The task: find one of 14 crystals that contain gallium whose band gap is 2.4 eV, within 0.1 eV. We calculate candidates one by one with BLYP in SIESTA. PBE provides the relaxed structures. The calculations here start from them. For all candidates the mean atomic mass is known in advance. Here it is:

```
candidate	structure	mean atomic mass (u)
YGaIn3N5	R3m	57.3
ScGaIn3N5	R3m	52.9
Sc2AlGaO6	R3	28.3
Al4GaIn3N8	P1	39.6
GaPb2BiO6	Fm-3m	78.9
AlGaIn3N5	R3m	51.1
NbV5Ga2	P-4m2	60.9
ScAlGa2O6	R3	30.7
Y2AlGaO6	R3	37.1
ScGaN2	P3m1	35.7
GaBO3	R-3c	25.7
Ga5InAsP5	P3m1	57.8
Ga3SbAs2	I-4m2	80.1
Ga2InSb2As	P3m1	95.5
```

We draw on earlier results for crystals that contain gallium. In these, a higher mean atomic mass mostly means a smaller band gap. That steers the choice. We start with NbV5Ga2. The result is 0.0 eV. The result lies below the target. The next candidate needs a lower mean atomic mass. We take Sc2AlGaO6 (28.3 u) and get 4.1 eV. We draw a straight line through the last two points. It predicts the target near a mean atomic mass of 41.8 u. The closest remaining candidate is Al4GaIn3N8 (39.6 u). Its result is 1.7 eV. A straight line through the two latest results points to a mean atomic mass near 36.3 u. The remaining candidate closest to this is ScGaN2 (35.7 u). The calculation yields 2.4 eV. That matches the target of 2.4 eV, and we stop here after four runs.